Which of 14 crystals of space group P6/mmm has a Debye temperature of 556.95 K, within 20.00 K? The Debye temperature is calculated for one candidate at a time, with PET-MAD-S 1.6 in UPET.

The following table gives the mean nearest-neighbour distance of the candidates, as obtained in earlier calculations.

| candidate | mean nearest-neighbour distance (Å) |
|---|---|
| BaSb2 | 3.258 |
| BaBi2 | 3.395 |
| Al3Mo4 | 2.565 |
| Ta4Cu3 | 2.570 |
| YPb2 | 3.229 |
| Li2Ag | 2.641 |
| WO3 | 1.899 |
| CaAl2 | 2.857 |
| YSi2 | 2.605 |
| Cu3W4 | 2.498 |
| WS2O | 2.119 |
| LaIr3Pb2 | 2.829 |
| SrCaPt10 | 2.753 |
| NbB2 | 2.009 |

The choice is guided by earlier results for crystals of space group P6/mmm, which show that those with a larger mean nearest-neighbour distance mostly have a lower Debye temperature. We begin with Cu3W4, which gives 316.92 K. Since the value lies below the target, WO3 follows, with its smaller mean nearest-neighbour distance of 1.899 Å. It yields 557.91 K. This crystal is therefore the one that was sought, and the search ends here.